Choosing among crystals that contain niobium by their mean nearest-neighbour distances

Problem: find a crystal among 11 crystals that contain niobium with a mean nearest-neighbour distance of 1.92 Å, within 0.04 Å. Method: calculate the mean nearest-neighbour distance with SevenNet-l3i5 in SevenNet 0.13.0, candidate by candidate. The mean atomic mass of every candidate is already known and is listed below.

```json
[
  {"candidate": "NbMoSi3C5", "structure": "P3m1", "mean atomic mass (u)": 33},
  {"candidate": "Ta5NbHgSn", "structure": "Pmm2", "mean atomic mass (u)": 165},
  {"candidate": "GdNbO4", "structure": "I4_1/a", "mean atomic mass (u)": 52},
  {"candidate": "Nb3S2O2", "structure": "Pm", "mean atomic mass (u)": 54},
  {"candidate": "K3Nb3B2O12", "structure": "P31m", "mean atomic mass (u)": 30},
  {"candidate": "HfTa2Nb2N5", "structure": "I4mm", "mean atomic mass (u)": 80},
  {"candidate": "NbAsO5", "structure": "Cc", "mean atomic mass (u)": 35},
  {"candidate": "HfNb3O8", "structure": "Pmmm", "mean atomic mass (u)": 49},
  {"candidate": "Zr2NbO6", "structure": "Immm", "mean atomic mass (u)": 41},
  {"candidate": "Nb3AlC2", "structure": "P6_3/mmc", "mean atomic mass (u)": 55},
  {"candidate": "NbGe2", "structure": "I4/mmm", "mean atomic mass (u)": 79}
]
```

The choice is guided by earlier results for crystals that contain niobium, in which a higher mean atomic mass mostly comes with a larger mean nearest-neighbour distance.

We begin with K3Nb3B2O12. Its mean nearest-neighbour distance comes out as 1.82 Å. The value falls short of the target, which points to a crystal with a higher mean atomic mass. Zr2NbO6 has 41 u, and its calculation gives 2.20 Å. A straight line through the last two results puts the target at a mean atomic mass of about 33 u. Among the remaining candidates, NbMoSi3C5 comes nearest, with 33 u, and gives 1.94 Å. This is the crystal we were looking for, so the search ends here.